**Finding the thickness of a film with (001) faces that gives PdWSi (Pnma) a chosen work function**

Goal: a work function of 4.588 eV for PdWSi (Pnma), within 0.003 eV, by choosing the thickness of a film with (001) faces. Method: PBE, run in GPAW 26.7.0. Only the settings 3.7, 7.5, 11.2 and 14.9 Å are open to us.

At 3.7 Å, the first run yields 4.362 eV. The search starts at the edge of the range of settings. That first value is already too low. So every remaining candidate lies on one side. Next comes 7.5 Å. The result is 4.588 eV. That result is close enough to the target of 4.588 eV. The search stops here.